## Finding the biaxial strain in the (0001) plane that gives Hf3SnS8 (P-3m1) a chosen volume per atom

The question here is at which biaxial strain in the (0001) plane the volume per atom of Hf3SnS8 (P-3m1) reaches 22.639 Å³, to within 0.040 Å³. We answer it with SevenNet-l3i5+D3(BJ) calculations in SevenNet 0.13.0. Only a fixed set of settings is available for the runs, namely 0, +1, +2 and +3 %.

A first run at 0 % returns 21.764 Å³.

The result so far is too low. Since stretching a crystal usually gives it more volume, the next setting should lie on the side that corrects this, so we ran +1 %, which gave 22.055 Å³.

A linear estimate from the last two runs puts the target at roughly +3.0 %. The nearest setting available is +3 %, and the run there yields 22.621 Å³.

That is close enough to the target of 22.639 Å³, and no further runs were needed. In total the search took three runs.